Which biaxial strain in its plane gives SiP (single layer) an electron affinity of 3.627 eV, within 0.010 eV? This is found by calculation, with HSE06@PBE in GPAW. The structures had been relaxed beforehand with r2SCAN. No setting other than -2, -1, 0, +1 and +2 % can be run.

The search begins at +1 %, which gives 3.705 eV. That is too high, and one run does not show which way to go. A second run at +2 % gives 3.780 eV.

A straight line through the last two runs reaches the target at about 0.0 %. The nearest available setting, 0 %, gives 3.628 eV. That meets the target of 3.627 eV within the tolerance, so no further runs are needed.

Each run is listed below in the order it was done.

| strain (%) | electron affinity (eV) |
|---|---|
| 1 | 3.705 |
| 2 | 3.780 |
| 0 | 3.628 |